**Control of the formation energy of CdCu2SnSe4 (I-42m) by share of Se replaced by S**

We determine, with HSE06 in the unnamed code, the share of Se replaced by S at which CdCu2SnSe4 (I-42m) attains a formation energy of −0.546 eV/atom to within 0.002 eV/atom. Calculations are available only at 0, 25, 50, 75 and 100 %.

At 50 %, the result is −0.518 eV/atom. This is too high, and one run does not show the direction, so a second run follows at 0 %. It gives −0.503 eV/atom. The step went the wrong way, so 75 %, on the other side, follows. It gives −0.532 eV/atom. The last step did not go far enough. The next run, at 100 %, gives −0.546 eV/atom. This satisfies the tolerance, and the search is complete after four runs.